We seek the biaxial strain in the (010) plane for which the calculated in-plane stress of Zr2TiPb3O9 (Pm) equals 1.4 GPa within 0.3 GPa. All runs use PBEsol in Quantum ESPRESSO 7.5. Runs can be carried out at -1.6, -0.8, +0.8 and +1.6 %, and at no other setting.

The search starts at +1.6 %. The result there is 2.9 GPa. So far the value is too high. It is known that more stretching needs more tensile stress. The search therefore moves to -0.8 %, with the result -1.8 GPa.

A straight line through the last two points puts the target near +0.83 %. We run at +0.8 %, the nearest available setting, and obtain 1.6 GPa. This meets the target of 1.4 GPa within the tolerance. The search is complete.